Which of 9 crystals that contain tin has an effective electron mass of 0.39 mₑ, within 0.01 mₑ? The effective electron mass is calculated with LDA in CP2K, one candidate at a time. From earlier calculations, the minimum direct gap is known for each candidate. The values are:

\begin{tabular}{lrr}
\hline
candidate & structure & minimum direct gap (eV) \\
\hline
Sn3N4 & Fd-3m & 1.0 \\
MgCdSnO3 & Pmm2 & 0.9 \\
MgSnAsP & I2\_12\_12\_1 & 1.0 \\
Si5Sn & Imm2 & 0.6 \\
Ge2SnN4 & P2\_1/m & 1.7 \\
MgSnO2 & Cm & 2.4 \\
Mg2GeSnO4 & Cm & 1.8 \\
La2ZnSnO6 & R-3 & 3.2 \\
In4SiSnO10 & Amm2 & 1.6 \\
\hline
\end{tabular}

Earlier results for crystals that contain tin show that those with a larger minimum direct gap mostly have a larger effective electron mass. This guides the choice of candidates.

The calculation for MgSnAsP comes first and yields 0.09 mₑ.

The value is too low. The candidate MgSnO2 has a larger minimum direct gap, 2.4 eV, and its result is 0.41 mₑ.

Too high. A crystal with a smaller minimum direct gap is chosen, Mg2GeSnO4 (1.8 eV), and gives 0.38 mₑ.

The search ends with this crystal.